What share of Sb replaced by Bi brings the lattice parameter a of B4SbAsP2 (Pmm2) to a target value

Here the goal is a lattice parameter a of 3.3658 Å for B4SbAsP2 (Pmm2), within 0.0030 Å, and the setting to vary is share of Sb replaced by Bi. All runs use GFN1-xTB in tblite 0.8.0. Keep in mind that calculations could only be done for 0, 33.3, 66.7 and 100 %.

A first run at 100 % yields 3.3921 Å. With the first run at the end of the range already too high, the search could only move one way. Running 66.7 % gave 3.3755 Å. Based on a straight line through the previous two runs, about 47 % should do it. Running at 33.3 %, the nearest option, gives 3.3603 Å. No setting hits the target. The target of 3.3658 Å lies between the results for 33.3 % and 66.7 %, two neighbouring settings, but neither is within tolerance. The closest is 33.3 % at 3.3603 Å, and a straight line between the two results reaches the target at about 45 %.